## Finding a target maximum zone-centre phonon frequency without LO shift within crystals of space group C2/m that contain arsenic

Among 9 crystals of space group C2/m that contain arsenic, we look for a maximum zone-centre phonon frequency without LO shift of 254.17 cm⁻¹, allowing a tolerance of 6.00 cm⁻¹. The maximum zone-centre phonon frequency without LO shift is computed with PET-MAD-S 1.6 in UPET, one candidate at a time.

The mean nearest-neighbour distance of each candidate is known from earlier calculations and is listed in the following table.

| candidate | mean nearest-neighbour distance (Å) |
|---|---|
| La5AsN4 | 2.5949 |
| Ca4AsPI2 | 2.9957 |
| Ca4NbAsS8 | 2.5482 |
| Sr2ZrAs4C | 2.7617 |
| Y2Al3As2 | 2.7330 |
| TaMoAs3 | 2.5333 |
| Pb2AsPS6 | 2.4468 |
| Zn3As2S2Cl8 | 2.3375 |
| Hf3As4 | 2.6449 |

For crystals of space group C2/m that contain arsenic, earlier results indicate that the maximum zone-centre phonon frequency without LO shift is mostly lower when the mean nearest-neighbour distance is larger. The search makes use of this.

For Pb2AsPS6, the first candidate, the maximum zone-centre phonon frequency without LO shift comes out as 281.05 cm⁻¹.

With the result above the target, we continue with TaMoAs3, whose mean nearest-neighbour distance is larger at 2.5333 Å. It gives 303.10 cm⁻¹.

Against the expected trend, TaMoAs3 moves the result away from the target, which shows that the mean nearest-neighbour distance is not all that counts. We continue the search. With the result above the target, we continue with Hf3As4, whose mean nearest-neighbour distance is larger at 2.6449 Å. It gives 258.05 cm⁻¹.

With this result, the crystal sought has been found, after three runs in total.